Target for this search: an electronic permittivity of 4.278, within 0.100, among 14 crystals that contain oxygen. The candidates are calculated one by one with PBEsol in VASP.

Earlier calculations provide the minimum direct gap for every candidate, as given in the following table.

| candidate | minimum direct gap (eV) |
|---|---|
| SnSb2O6 (P-31m) | 1.437 |
| SiGeO4 (F-43m) | 4.277 |
| Na2MoO4 (spinel) | 4.448 |
| YScNb2O8 (P2) | 3.537 |
| Ge2SnO6 (C2) | 2.667 |
| Lu2O3 (P6/mmm) | 2.289 |
| YInSi2O7 (C2) | 3.621 |
| ZnAlGaO4 (Imma) | 3.199 |
| MgTiO3 (P4mm) | 3.147 |
| Hf2In2O7 (C2/m) | 2.619 |
| AlPO4 (P3_221) | 5.737 |
| HfSiGeSnO8 (I-4m2) | 2.901 |
| HfSn3O8 (P-42m) | 1.729 |
| Li2TaNbO6 (Fm-3m) | 1.941 |

In earlier work on crystals that contain oxygen, crystals with a larger minimum direct gap have mostly shown a lower electronic permittivity. The next candidate is chosen with this in mind. The first calculation, for SiGeO4, yielded 2.173. As the value is too low, the search moved to a smaller minimum direct gap, choosing Li2TaNbO6 (1.941 eV). The calculation gave 5.743. Drawing a straight line through the previous two results pointed to a minimum direct gap of about 2.900 eV. Among those left, HfSiGeSnO8 (2.901 eV) was closest. Its result was 4.205. This identifies the crystal in question, and no further candidates were examined.